To find the strain along a shortest lattice vector under uniaxial stress for which the mean nearest-neighbour distance of Bi3AsSe6 (single layer) is 2.7459 Å (within 0.0007 Å), I ran a series of PET-MAD-S 1.6 calculations in UPET 0.3.1. Only 0, +1.2, +2.4 and +4.8 % can be used as settings.

At 0 %, the first calculation yields 2.7419 Å. The value so far is too low. Since stretching a crystal usually moves its atoms apart, I moved to +1.2 %, which gave 2.7459 Å. This falls within the tolerance, which ends the search after two runs.